For Ru (hcp), the volume per atom should reach 15.54 Å³, within 0.09 Å³. The task is to find the share of Ru replaced by Pt at which this happens. Each run is a SevenNet-0 calculation in SevenNet. Runs are possible only at the following settings: 0, 25, 75 and 100 %.

A first run is made at 0 %. It gives 13.95 Å³.

The first result, taken at the outermost setting, was under the target. The search can only move one way from there, so 75 % followed, giving 15.31 Å³.

The result is closer to the target, but not close enough. I continued in the same direction to 100 %. There the result is 15.74 Å³.

The target of 15.54 Å³ cannot be met with the available settings. It lies between the results of the neighbours 75 % and 100 %. Both results are outside the tolerance. The nearest is 100 %, at 15.74 Å³. The target would be reached at about 88 % on a straight line between them.

Here are all the runs in the order they were carried out.

```json
[
  {"share replaced (%)": 0, "volume per atom (Å³)": 13.95},
  {"share replaced (%)": 75, "volume per atom (Å³)": 15.31},
  {"share replaced (%)": 100, "volume per atom (Å³)": 15.74}
]
```